The question is which of 11 carbon-doped crystals has a substitution energy of 2.161 eV, within 0.100 eV. The substitution energy is calculated for one candidate at a time, with PBEsol in VASP.

The following table lists the change in volume per atom of the candidates. Each value is taken from earlier calculations.

| candidate | crystal structure | defect | change in volume (%) |
|---|---|---|---|
| Si3Sn3N8 | P-6 | C-doped, cell of 28 atoms | 1.6 |
| ZrTiVN3 | P3m1 | C-doped, cell of 24 atoms | 0.5 |
| TiSi5N8 | Pm | C-doped, cell of 28 atoms | 1.1 |
| MoB2 | P6/mmm | C-doped, cell of 24 atoms | 0.2 |
| TaNb2N3 | P-6m2 | C-doped, cell of 24 atoms | 0.3 |
| KN3 | I4/mcm | C-doped, +1.5% biaxial strain in the (001) plane, cell of 32 atoms | 1.2 |
| Hf3AlN | Cmcm | C-doped, cell of 30 atoms | 0.7 |
| ScAl2GaAs4 | I4/mmm | C-doped, cell of 32 atoms | −2.2 |
| HfNbN2 | P-6m2 | C-doped, cell of 36 atoms | 0.3 |
| CrAlB3 | Cm | C-doped, cell of 30 atoms | −0.8 |
| InAlN2 | Cm | C-doped, +1% biaxial strain in the (10-10) plane, cell of 32 atoms | 0.2 |

For carbon-doped crystals, earlier results link change in volume per atom and substitution energy. When the change in volume per atom is larger, the substitution energy is mostly higher as well. This guides the search.

We start with C-doped ZrTiVN3. The calculation gives 1.410 eV. The result is too low. The search moves to a larger change in volume per atom. The next candidate is C-doped KN3, at 1.2 %. It yields 2.225 eV. This value is close enough to 2.161 eV. The search is complete after two runs.